At which biaxial strain in the (0001) plane does the in-plane stress of TaWS4 (P-6m2) reach 5.6 GPa, within 0.6 GPa? We answer this with a series of PBE+D3(BJ) calculations in VASP 6.6.1. Because the runs could be performed only at -2, -1, +1 and +2 %, the search for the wanted value is restricted to these settings.

We begin at +1 %, which yields 2.7 GPa.

The value so far was too low. Because more stretching needs more tensile stress, the next run used +2 %, which gave 5.3 GPa. The result falls within the tolerance, which ends the search after two runs.